For NbWO5 (I4mm), the pressure giving a lattice parameter a of 5.2499 Å within 0.0006 Å is located with PBE calculations in the unnamed code. Calculations are available only at 0, 2, 4, 6 and 8 GPa.

We start at 0 GPa, which gives 5.2720 Å. Because pressure usually shortens the lattice parameters, a value that is too high calls for 2 GPa. This gives 5.2626 Å. From a straight line through the last two results, the target lies at about 4.7 GPa. We run at 4 GPa, the nearest setting available, and obtain 5.2557 Å. A straight line through the last two runs reaches the target at about 5.7 GPa. The nearest available setting, 6 GPa, gives 5.2514 Å. The step was in the right direction but too short. Going further, to 8 GPa, gives 5.2498 Å. The target of 5.2499 Å is thus met within tolerance, after five runs.

For reference, the complete sequence of runs is tabulated below.

```
pressure (GPa),a (Å)
0,5.2720
2,5.2626
4,5.2557
6,5.2514
8,5.2498
```